Here is a search problem. Which of these 11 crystals that contain selenium has an effective hole mass of 0.181 mₑ to within 0.020 mₑ? We answer it with SIESTA at the PBE+D3 level, one candidate after another. All crystal structures were first relaxed with PBE+D3(BJ), and the calculations were then done on those structures. Earlier calculations give the minimum direct gap for each candidate, as listed here.

```json
[
  {"candidate": "GaInSeS (P3m1)", "minimum direct gap (eV)": 0.7},
  {"candidate": "Ga3InSe4 (P3m1)", "minimum direct gap (eV)": 0.6},
  {"candidate": "Ga8Te3Se3S2 (Pm)", "minimum direct gap (eV)": 0.6},
  {"candidate": "GaIn5Se6 (Cm)", "minimum direct gap (eV)": 0.4},
  {"candidate": "Al8Se5S3 (Pm)", "minimum direct gap (eV)": 1.2},
  {"candidate": "Ga4TeSe2S (R3m)", "minimum direct gap (eV)": 0.6},
  {"candidate": "Ga8Se7S (P3m1)", "minimum direct gap (eV)": 0.9},
  {"candidate": "Ga5In3Se8 (Cm)", "minimum direct gap (eV)": 0.6},
  {"candidate": "Ga5InSe4S2 (Cm)", "minimum direct gap (eV)": 0.9},
  {"candidate": "Hg3SeS2 (C2)", "minimum direct gap (eV)": 0.9},
  {"candidate": "BiSbSe2I2 (Pmn2_1)", "minimum direct gap (eV)": 1.4}
]
```

For crystals that contain selenium, earlier results show the minimum direct gap and the effective hole mass mostly rising together, so a larger minimum direct gap suggests a larger effective hole mass. That guides our choice.

The first candidate is BiSbSe2I2. Its effective hole mass comes out as 0.682 mₑ.

Since the result exceeds the target, the next candidate has a smaller minimum direct gap. This is Ga8Se7S (0.9 eV), which gives 0.237 mₑ.

Too high a result points to a smaller minimum direct gap, and GaInSeS, at 0.7 eV, is calculated next, yielding 0.244 mₑ.

The result for GaInSeS moved away from the target, against the rule of thumb. So the minimum direct gap is not all that counts here. Since the result exceeds the target, the next candidate has a smaller minimum direct gap. This is Ga3InSe4 (0.6 eV), which gives 0.178 mₑ.

That matches the target of 0.181 mₑ, so the search ends with this crystal.